# Which of the crystals with the spinel structure has the minimum direct gap I need

This page records a search among 16 crystals with the spinel structure for a minimum direct gap of 1.8 eV (tolerance 0.1 eV). Calculations were done one by one with r2SCAN in VASP 6.6.1. Before these calculations, the structures had been relaxed with PBEsol.

For each candidate the mean atomic mass is already known and given here.

| candidate | mean atomic mass (u) |
|---|---|
| ZnAl2O4 | 26 |
| MnIn2O4 | 50 |
| In2HgS4 | 80 |
| MnAl2O4 | 25 |
| Al2HgS4 | 55 |
| ZnIn2Te4 | 115 |
| ZnAl2S4 | 35 |
| Al2CdS4 | 42 |
| In2CdO4 | 58 |
| Ga2CdO4 | 45 |
| Mg2GeO4 | 26 |
| MnGa2O4 | 37 |
| Zn2SiO4 | 32 |
| MgAl2O4 | 20 |
| Lu2CdSe4 | 111 |
| Sc2CdO4 | 38 |

Among crystals with the spinel structure, a higher mean atomic mass has mostly gone with a smaller minimum direct gap in earlier results, so I let that guide which candidate to try. The first candidate is In2CdO4, and its minimum direct gap comes out as 1.6 eV. Too low. I moved to Al2HgS4, whose mean atomic mass is lower at 55 u, and got 1.8 eV. That matches the target of 1.8 eV within the tolerance, so this crystal is the one, found after two runs.